We sought the biaxial strain in the (001) plane at which the mean nearest-neighbour distance of InP (zinc blende) reaches 2.519 Å, within 0.002 Å, using PBEsol calculations in GPAW 26.7.0. Runs can be carried out only at -3, -1.5, 0, +1.5 and +3 %, with no intermediate settings.

Starting at 0 %, we obtain 2.542 Å. With the current value too high, the choice of the next setting follows from the fact that stretching a crystal usually moves its atoms apart. Accordingly, −3 % is calculated next and yields 2.520 Å. This value is within the tolerance, so the search ends after two runs.